Crystals of space group R-3 screened by band gap

Starting from 14 crystals of space group R-3, candidates were calculated one by one with PBEsol in VASP 6.6.1 to find one with a band gap of 2.76 eV, within 0.20 eV. Known values of mean atomic mass for the candidates are listed below.

```json
[
  {"candidate": "YAl3O6", "mean atomic mass (u)": 26.6},
  {"candidate": "InMo6Se8", "mean atomic mass (u)": 88.2},
  {"candidate": "LiBiBr6", "mean atomic mass (u)": 86.9},
  {"candidate": "MnNiC2O6", "mean atomic mass (u)": 23.4},
  {"candidate": "MgSnSe3", "mean atomic mass (u)": 76.0},
  {"candidate": "RbSn2Sb3O12", "mean atomic mass (u)": 48.9},
  {"candidate": "TaNbCu2O6", "mean atomic mass (u)": 49.7},
  {"candidate": "AgPS2", "mean atomic mass (u)": 50.7},
  {"candidate": "KSbO3", "mean atomic mass (u)": 41.8},
  {"candidate": "CaCdC2O6", "mean atomic mass (u)": 27.3},
  {"candidate": "KAlC2O6", "mean atomic mass (u)": 18.6},
  {"candidate": "Ba2SrTeO6", "mean atomic mass (u)": 58.6},
  {"candidate": "ZnGeH6", "mean atomic mass (u)": 18.0},
  {"candidate": "SnPb6Se7", "mean atomic mass (u)": 136.8}
]
```

Earlier results for crystals of space group R-3 showed that those with a higher mean atomic mass mostly had a smaller band gap. This guided the choice of candidates.

The first calculation, for MgSnSe3, gave a band gap of 0.15 eV. This was too low, so a crystal with a lower mean atomic mass came next: CaCdC2O6, with a mean atomic mass of 27.3 u. It gave 3.54 eV. A linear estimate from the last two results placed the target near a mean atomic mass of 38.5 u. The closest remaining candidate was KSbO3, at 41.8 u, which gave 2.80 eV. The search ended here, since this crystal was the one being looked for.